# Progress report: searching crystals of space group I-4 for a given effective electron mass

Among 12 crystals of space group I-4, I am looking for one with an effective electron mass of 0.16 mₑ, within 0.03 mₑ. I calculate the effective electron mass one candidate at a time with PBEsol in VASP. Before choosing, I collected the band gap of each candidate from earlier calculations, as shown in the following table.

\begin{tabular}{lr}
\hline
candidate & band gap (eV) \\
\hline
Ga5Sb4P & 0.295 \\
Ga2HgSe4 & 0.916 \\
In2HgS4 & 1.065 \\
Al2AsPO8 & 4.624 \\
YV2BiO8 & 2.380 \\
InAg2BSe4 & 0.456 \\
HfGe2SnO8 & 2.406 \\
MgZnCd2Se4 & 1.129 \\
AgGeBO4 & 1.564 \\
AlGa4N5 & 2.184 \\
Li2BeSnS4 & 2.516 \\
MgAg2SiTe4 & 0.824 \\
\hline
\end{tabular}

I used a trend from earlier results for crystals of space group I-4. Those with a larger band gap mostly also have a larger effective electron mass. The first calculation, for Ga5Sb4P, gives 0.02 mₑ. The value is too low. So the next pick is InAg2BSe4, whose band gap is larger, at 0.456 eV. It gives 0.07 mₑ. Since the result is too low, I moved to MgAg2SiTe4, whose band gap is larger at 0.824 eV. The result is 0.10 mₑ. A straight line through the last two results puts the target at a band gap of about 1.560 eV. Of the remaining candidates, AgGeBO4 comes nearest (1.564 eV), and it gives 0.38 mₑ. From a linear estimate over the last two runs, the band gap should be about 0.983 eV. The closest remaining candidate is Ga2HgSe4 at 0.916 eV, which gives 0.10 mₑ. Drawing a straight line through the two latest results suggests a band gap of roughly 1.055 eV. The closest remaining crystal is In2HgS4, at 1.065 eV, which yields 0.15 mₑ. This is the crystal I was looking for, so the search ends after six runs.